The aim is to find the biaxial strain in the (0001) plane at which Ba2SO (R-3m) has a minimum direct gap of 1.80 eV within 0.01 eV, using LDA calculations in Quantum ESPRESSO. Runs are available only at -1, 0, +1 and +2 %.

We begin at +2 % and obtain 1.95 eV.
With the first run at an end of the range and its result too high, the remaining candidates lie on one side. 0 % is run next and gives 1.86 eV.
From the last two runs, a straight line places the target at roughly −1.3 %, so the nearest available setting, −1 %, is run next and gives 1.80 eV.
This meets the target of 1.80 eV within the allowed deviation. No further runs are needed.